The question is at which biaxial strain in the (110) plane the Fermi velocity of Cu (fcc) comes to 10.839 ×10⁵ m/s to within 0.009 ×10⁵ m/s. It is answered by calculations with PBE in Quantum ESPRESSO. Only the settings -3, -1.5, 0, +1.5 and +3 % are available for the calculations.

Starting at 0 %, the calculation yields 10.793 ×10⁵ m/s.

With the result below the target and only one point available, a probe at -3 % follows and yields 10.873 ×10⁵ m/s.

A straight line through the last two runs reaches the target at about -1.7 %. The nearest available setting is -1.5 %, which gives 10.833 ×10⁵ m/s.

This is within the tolerance, and the search ends.